## Determination of the pressure at which HfTaN2 (P-6m2) attains a prescribed Fermi velocity

It is asked at which pressure the Fermi velocity of HfTaN2 (P-6m2) reaches 5.09 ×10⁵ m/s, within 0.01 ×10⁵ m/s. The question is answered by calculations with PBEsol in VASP. The settings open to calculation are restricted to 0, 2, 4, 6 and 8 GPa.

The first run, at 6 GPa, gives 5.06 ×10⁵ m/s.

This falls short of the target, but one run alone does not reveal how the value responds to the setting. A second run at 8 GPa gives 5.09 ×10⁵ m/s.

Since this falls within the tolerance, the search is complete, two runs having been made.